A Debye temperature of 255 K, to within 4 K, is the aim of a search among 10 crystals of space group R-3m that contain selenium. Candidates are calculated one at a time with PBEsol in Quantum ESPRESSO. The mean atomic mass of each candidate is already known and is listed below.

| candidate | mean atomic mass (u) |
|---|---|
| RbLaSe2 | 96 |
| NaInSe2 | 74 |
| KYSe2 | 71 |
| LiSbSe2 | 72 |
| NaSbSe2 | 76 |
| InAgSe2 | 95 |
| MgZnSe2 | 62 |
| LiInSe2 | 70 |
| MgPbSe2 | 97 |
| Ge2SeS | 64 |

It is known from earlier results for crystals of space group R-3m that contain selenium that the Debye temperature is mostly lower when the mean atomic mass is higher. The search is directed accordingly.

InAgSe2 is calculated first and yields 198 K. The value lies below the target. The next candidate, NaInSe2, has a lower mean atomic mass (74 u) and yields 255 K. The target value of 255 K is reached with this crystal, after two runs in total.